We seek the strain along [11-20] under uniaxial stress at which NbN (WC type) has a volume per atom of 10.547 Å³, to within 0.010 Å³, and we use LDA in VASP to find it. Our calculations admit no settings other than -2, -1, 0, +1 and +2 %.

The first run, at -1 %, gives 10.435 Å³.

The value so far is too low. Since stretching a crystal usually gives it more volume, the next run moves to 0 %, which gives 10.492 Å³.

Drawing a straight line through the last two results, we expect the target at about +1.0 %. The nearest setting we can use is +1 %, which yields 10.551 Å³.

This lies within the tolerance, and the search ends after three runs.